For Rb2SnBr6 (Fm-3m), we vary the pressure until the volume per atom matches 29.25 Å³ within 0.20 Å³. All runs use SevenNet-0+D3(BJ) in SevenNet 0.13.0. The available settings are limited to 0, 1, 2, 3 and 4 GPa.

The first run, at 0 GPa, gives 33.48 Å³.

The current value is too high. Since pressure lowers the volume per atom, the next run uses 2 GPa and gives 30.22 Å³.

From a straight line through the two most recent runs, the target lies at roughly 2.6 GPa. At 3 GPa, the closest available setting, we find 29.30 Å³.

The search therefore ends after three runs, since the result falls within the tolerance.